The question here is at which biaxial strain in its plane the work function of WTe2 (single layer) reaches 4.38 eV, within 0.01 eV. Calculations with PBE in GPAW are used to answer it. All calculations start from structures relaxed earlier with PBEsol. Within this work, runs are possible at -1.6, -0.8, 0, +0.8 and +1.6 % and at no other settings.

First, 0 % is tried, giving 4.36 eV. The value is too low. Which way to move is not yet known from one run, so +1.6 % is tried next and gives 4.46 eV.

The results at 0 % and +1.6 % lie on either side of the target. A run at +0.8 %, between them, yields 4.42 eV. Between the neighbouring settings 0 % and +0.8 %, the results bracket the target of 4.38 eV without either falling inside the tolerance. The search therefore finds no suitable setting. Closest is 0 %, which gives 4.36 eV, and a straight line between the two results meets the target at about +0.27 %.